## Finding the pressure that gives Al4Sb2PN (R3m) a chosen mean nearest-neighbour distance

We want to find the pressure at which Al4Sb2PN (R3m) has a mean nearest-neighbour distance of 2.3089 Å, to within 0.0008 Å. The calculations are done with PET-OMat-S in UPET. No settings other than 0, 0.5, 1 and 2 GPa can be used for a run.

At 0 GPa, the first calculation gives 2.3138 Å. Known from physics: pressure usually brings the atoms closer together. With the current value too high, the search moves to 1 GPa and obtains 2.3053 Å.

From a linear estimate through the two most recent runs, the target should lie at about 0.58 GPa. The next run is at 0.5 GPa, the nearest available setting, and gives 2.3094 Å. The target is reached within the tolerance after three runs, and the search is complete.